# Screening crystals of four elements by elastic constant C33

Which of 10 crystals of four elements has an elastic constant C33 of 135.47 GPa, to within 7.00 GPa? We calculate the elastic constant C33 one candidate at a time with vdW-DF-C09 in SIESTA. Here are the mean nearest-neighbour distances of the candidates, from calculations done before.

| candidate | mean nearest-neighbour distance (Å) |
|---|---|
| GaSbTe2Se (R3m) | 2.864 |
| Li2SbPO6 (R-3) | 1.797 |
| CdPbSeS (R3m) | 2.827 |
| InBSbP (R3m) | 2.213 |
| BaCd2TeC (P3m1) | 2.599 |
| HfTiPb2O6 (P4/mmm) | 2.140 |
| Ba2CaWO6 (I4/m) | 2.143 |
| Li2ZnSnS4 (I-42m) | 2.379 |
| CdMoSiO6 (P312) | 1.872 |
| Ba2CaMoO6 (I4/m) | 2.138 |

The choice is guided by a trend seen in earlier results for crystals of four elements: a larger mean nearest-neighbour distance mostly means a lower elastic constant C33. The first candidate is Li2ZnSnS4, and its elastic constant C33 comes out as 59.18 GPa. This is too low, so we go to a crystal with a smaller mean nearest-neighbour distance: Ba2CaMoO6, whose mean nearest-neighbour distance is 2.138 Å. It gives 232.60 GPa. Linear estimation from the last two results points to a mean nearest-neighbour distance of about 2.273 Å. Next is InBSbP, closest at 2.213 Å, giving 176.61 GPa. To sum up the search: to reach 135.47 GPa, the wanted crystal would need a mean nearest-neighbour distance somewhere between 2.213 Å and 2.379 Å. This follows from the rule we used and from the results we already have. Among the candidates not yet tried, none has a mean nearest-neighbour distance in that range, so we end the search here. The best we reached was 176.61 GPa, for InBSbP.